For Zr2Se3S (single layer), the biaxial strain in its plane that gives an electron affinity of 5.423 eV, within 0.006 eV, is sought with LDA calculations in CP2K. Only the settings -1.5, 0, +1.5 and +3 % are available for runs.

The search starts at 0 % and gets 5.460 eV. This is above the target. To find the direction, a second run follows at +3 %, giving 5.382 eV. A straight line through the last two runs reaches the target at about +1.4 %. The nearest available setting, +1.5 %, gives 5.420 eV. That is close enough to 5.423 eV, within tolerance, so no further run is made.